The task is to find a crystal with a maximum gap near the Fermi level of 9.124 eV, within 0.200 eV, among 13 point defects in crystals that contain boron. Calculations run one by one with GFN1-xTB in tblite. Earlier calculations give the distance to the site's neighbours for every candidate. These values are listed here.

| candidate | crystal structure | defect | mean distance to neighbours (Å) |
|---|---|---|---|
| GaB5As6 | Cm | Ge-doped, cell of 36 atoms | 2.073 |
| BN | wurtzite | 12.5% C | 1.585 |
| B6AsP5 | Cm | 6.67% Si | 1.983 |
| B3AsN2 | Cm | Be-doped, cell of 36 atoms | 1.617 |
| B3P2N | Cmc2_1 | S-doped, cell of 48 atoms | 1.888 |
| B6P5N | Cm | 6.67% S | 2.030 |
| B3PN2 | Cmc2_1 | 5.56% Si | 1.851 |
| B4P3N | P-43m | Se-doped, cell of 32 atoms | 2.037 |
| B6PN5 | R3 | C-doped, cell of 48 atoms | 1.610 |
| B2PN | R3m | C-doped, cell of 28 atoms | 1.623 |
| B2AsN | P-4m2 | 25% S | 1.921 |
| BAs | I-4m2 | 25% C, −0.8% biaxial strain in the (001) plane | 2.065 |
| B5As2P3 | Imm2 | Ge-doped, cell of 30 atoms | 2.060 |

Among point defects in crystals that contain boron, a larger distance to the site's neighbours mostly goes with a smaller maximum gap near the Fermi level. This is known from earlier results. The search uses it to pick candidates. First: Ge-doped B5As2P3. Result: 1.552 eV. The value is too low, so the search moves to a smaller distance to the site's neighbours. C-doped B6PN5 has 1.610 Å, and its result is 5.990 eV. Too low. So the next pick has a smaller distance to the site's neighbours. BN with 12.5% C, with 1.585 Å, gives 9.105 eV. The target was 9.124 eV. This crystal meets it. No further candidates are needed.